Target: effective hole mass of 0.524 mₑ for InBiSb4Te3Se6 (single layer), within 0.020 mₑ. Setting to vary: biaxial strain in its plane. Calculations with PBEsol in VASP. We can compute at 0, +1.2, +2.4 and +4.8 % and at no other settings.

Started at +1.2 %. Result: 0.566 mₑ.

Over the target. A second setting is needed, +2.4 %. Result is 0.634 mₑ.

From a straight line through the last two results: about +0.5 %. Nearest setting, 0 %, gives 0.523 mₑ.

The result is within the tolerance. The search is finished after three runs.

Full list of runs, in sequence:

| strain (%) | hole mass (mₑ) |
|---|---|
| 1.2 | 0.566 |
| 2.4 | 0.634 |
| 0 | 0.523 |